On the pressure required for a given volume per atom of OsAsP (Pmn2_1)

The aim is to find the pressure at which the volume per atom of OsAsP (Pmn2_1) equals 15.72 Å³, within a tolerance of 0.03 Å³. The calculations use PBE in the unnamed plane-wave code. The set of settings at which calculations were possible is limited to 0, 2, 4, 6 and 8 GPa.

Calculated at 6 GPa, the value is 15.66 Å³. At this stage the result is too low. It is known that pressure lowers the volume per atom, and the search therefore moves to 2 GPa. This setting gives 15.97 Å³.

The target falls between the values found at 2 GPa and 6 GPa. An intermediate setting, 4 GPa, is chosen next and gives 15.81 Å³. Between the adjacent settings 4 GPa and 6 GPa the result passes the target of 15.72 Å³, but neither lies within the tolerance. The nearest result is that of 6 GPa, namely 15.66 Å³. By linear interpolation, the target would be reached at about 5.2 GPa.